# Share of Nb replaced by Mn and the lattice parameter a of Nb (bcc)

This entry tracks a search over share of Nb replaced by Mn for Nb (bcc). The target is a lattice parameter a of 3.234 Å within 0.003 Å, and each run uses LDA in VASP 6.6.1. Only 0, 3.12, 6.25 and 12.5 % are available as settings for the runs.

Starting point 0 % yields 3.247 Å. With the starting run at the edge of the range and its value too high, all remaining candidates lie on one side. Result for 3.12 %: 3.234 Å. This meets the tolerance. Search finished.